This search asks which pressure gives ZnAu2GeS4 (I-42m) a lattice parameter a of 5.315 Å, to within 0.009 Å. Each step is a PBE calculation in VASP. Only the settings 0, 1.5, 3, 4.5 and 6 GPa are available for calculation.

A first calculation at 0 GPa yields 5.459 Å. The current value is too high. It is known that pressure usually shortens the lattice parameters, so the search shifts to 1.5 GPa and finds 5.410 Å. Fitting a straight line to the last two runs, we expect the target at about 4.4 GPa. The run at 4.5 GPa, the nearest setting, returns 5.320 Å. That is within the tolerance, so the search stops here.